### Which thickness of a film with (11-20) faces gives ScGaN2 (P3m1) the wanted surface energy

Target: a surface energy of 1.57 J/m² ± 0.01 J/m² for ScGaN2 (P3m1), by adjusting the thickness of a film with (11-20) faces. Calculations: PBEsol, VASP. Only the settings 5, 6.7, 8.4 and 10.1 Å are available for runs.

The search begins at 6.7 Å, with a result of 1.45 J/m². Too low, but one run alone gives no direction. A second run at 10.1 Å gives 1.41 J/m². The direction was wrong. On the other side, at 5 Å, the result is 1.56 J/m². This matches the target of 1.57 J/m² within tolerance. The search stops after three runs.